Finding a crystal with a chosen density of states near the Fermi level among crystals that contain titanium

Among 14 crystals that contain titanium, one with a density of states near the Fermi level of 1.04 states/eV per atom is wanted, to within 0.03 states/eV per atom. The density of states near the Fermi level is obtained for each candidate in turn with TPSS, using VASP.

The table below gives the volume per atom of each candidate, taken from earlier calculations.

```
candidate     structure  volume per atom (Å³)
TiMoGe             P3m1                16.410
Ti2Ni      antifluorite                16.178
Li5TiAs2N        P4/mmm                13.863
TiNbAlC           P-6m2                14.188
Ti3Sn          P6_3/mmc                17.609
Ti2NbGe6           C222                15.941
TiAlAu         P6_3/mmc                16.199
TiFe          CsCl type                12.572
Ti3MoSi4           Pmmm                14.222
TiVIrMo           F-43m                14.411
TiMoSi             P3m1                15.725
TiN            P6_3/mmc                11.275
TiAl3        Cu3Au type                15.472
TiAu          CsCl type                17.192
```

The choice is guided by earlier results for crystals that contain titanium: within that group, those with a larger volume per atom mostly show a higher density of states near the Fermi level.

1. The search starts with Ti3MoSi4, which gives 0.60 states/eV per atom.
2. The result is below the target, which points to a crystal with a larger volume per atom. Ti2NbGe6, whose volume per atom is 15.941 Å³, gives 0.34 states/eV per atom.
3. With Ti2NbGe6 the result moves the wrong way, so the volume per atom is only a rough guide. The search continues from here. Since the result falls short of the target, Ti3Sn is chosen next for its larger volume per atom of 17.609 Å³. Its value is 1.04 states/eV per atom.

Being within the tolerance, this crystal satisfies the search, and no further candidates are examined.